### Finding the biaxial strain in the (001) plane that gives NbCo2 (cubic Laves) a chosen strain normal to the plane

We want the strain normal to the plane of NbCo2 (cubic Laves) to come to -1.0 %, within 0.2 %, and ask which biaxial strain in the (001) plane achieves this. The answer comes from PBE calculations in VASP. The choice is restricted to -2, -1, +1 and +2 %, since these are the only settings at which a run can be made.

The first run, at +2 %, gives -1.8 %. So far the value is too low. Physics gives a clear hint here: a crystal that is stretched in a plane usually gets thinner across it. Following that hint, we move to -1 % and obtain 1.0 %. By a straight-line estimate from the two latest runs, we need about +1.1 %. The closest setting is +1 %, which gives -0.9 %. That is close enough to the target of -1.0 %, so we stop.

To keep track of the procedure, the table below shows every run in turn, from the first to the last.

```
strain (%)  normal strain (%)
2                        -1.8
-1                        1.0
1                        -0.9
```